The aim is to find the biaxial strain in the (001) plane that brings the volume per atom of Mn2AsP (Pmn2_1) to 13.251 Å³ with a tolerance of 0.060 Å³. Calculations are carried out at the MACE-MPA-0 level in MACE. No settings other than -3, -1.5, 0, +1.5 and +3 % were included in the calculations.

The search begins at 0 %, where the value is 12.934 Å³.

The present value is too low. Because stretching a crystal usually gives it more volume, the appropriate next setting is +1.5 %, and this yields 13.225 Å³. Agreement with 13.251 Å³ is thus achieved within the tolerance, concluding the search after two runs.